At which pressure does the c-axis lattice thermal conductivity at 300 K of GaAlN2 (P-4m2) reach 134.24 W/(m K), within 2.00 W/(m K)? Calculations with PBEsol in VASP answer this. Runs are available only at 4, 8, 12 and 16 GPa.

The run at 12 GPa comes first and gives 148.96 W/(m K).

Too high, but the direction is not yet known, so the next run is at 8 GPa. It gives 135.59 W/(m K).

The target of 134.24 W/(m K) is met within the tolerance, and the search is complete.